# Finding the share of Te replaced by Sb that gives MgCd4Te4Se (Cm) the wanted maximum gap near the Fermi level

Our goal here: a maximum gap near the Fermi level of 1.33 eV for MgCd4Te4Se (Cm), within 0.04 eV, by choosing the right share of Te replaced by Sb. All runs are done with r2SCAN+rVV10 in VASP 6.6.1. Structure relaxation was done beforehand, using r2SCAN. The available settings are 0, 8.33, 12.5 and 25 %. Nothing in between can be computed.

Starting at 25 %, we obtain 0.51 eV. The first run, at the outermost setting, gave a value that is too low. With that, the search can only move in one direction. Next comes 8.33 %, with a result of 1.11 eV. Drawing a straight line through the last two results, the target lies near 2.2 %. The nearest available setting, 0 %, gives 1.32 eV. This is within the tolerance of the target, so the search stops here.